Among 14 crystals that contain selenium, the aim is one with a maximum zone-centre phonon frequency without LO shift of 388.85 cm⁻¹, within 20.00 cm⁻¹. Candidates are calculated one after another with PBEsol in VASP. The table gives the known mean atomic mass of each candidate.

```
candidate  structure  mean atomic mass (u)
GaCuSe2     P6_3/mmc                  72.8
CsSe3Cl          R3m                  81.1
Sb2TeSeS      P2_1/m                  96.4
InSe            Pnnm                  96.9
Hg3SeS2        P-3m1                 124.1
LiBSe2            Cm                  43.9
NaInSe2         R-3m                  73.9
Li2SeO4         Cmcm                  22.4
Cd2SeS        P4/mmm                  84.0
ZnSe       NiAs type                  72.2
LiAsSe2         C2/m                  60.0
Cd3TeSe2       I-4m2                 103.8
ZnAl2Se4      spinel                  62.2
Hg3Se2S        I-4m2                 132.0
```

Earlier results for crystals that contain selenium point to a rule that holds for most of them: a higher mean atomic mass goes with a lower maximum zone-centre phonon frequency without LO shift. The candidates were picked on that basis. For Li2SeO4, the first candidate, the result is 878.41 cm⁻¹. The result is above the target, so I took Cd2SeS, with a higher mean atomic mass of 84.0 u. It gives 201.66 cm⁻¹. A linear estimate through the last two results puts the mean atomic mass at about 67.0 u. The nearest remaining crystal, ZnAl2Se4 at 62.2 u, gives 383.78 cm⁻¹. This is the crystal I was looking for, so the search ends here.